Calculations with MACE-MPA-0 in MACE serve to determine the biaxial strain in the (001) plane at which Nb3Sn (Pm-3n) reaches a volume per atom of 19.24 Å³, within 0.04 Å³. The accessible settings are limited to 0, +1, +2 and +3 %, and no intermediate values can be run.

Starting at 0 %, the result is 19.02 Å³. Physically, stretching a crystal usually gives it more volume. The value so far being too low, the next run uses +1 % and produces 19.26 Å³. Here the result falls within the tolerance, which concludes the search. By interpolation, the setting for exactly 19.24 Å³ is about +0.92 %.